It was to be found at which strain along [001] under uniaxial stress the mean nearest-neighbour distance of CdTe (zinc blende) comes to 2.829 Å, within 0.001 Å. For this, calculations were run with Stillinger-Weber in LAMMPS 22 Jul 2025. No runs can be made at settings other than -3, -1.5, 0, +1.5 and +3 %.

A value of 2.817 Å was obtained from the first run, at 0 %.

The run so far gave a value that is too low, and stretching a crystal usually moves its atoms apart. This points towards +3 %, which was run next and gave 2.829 Å. The tolerance is met by this value, so the search was concluded.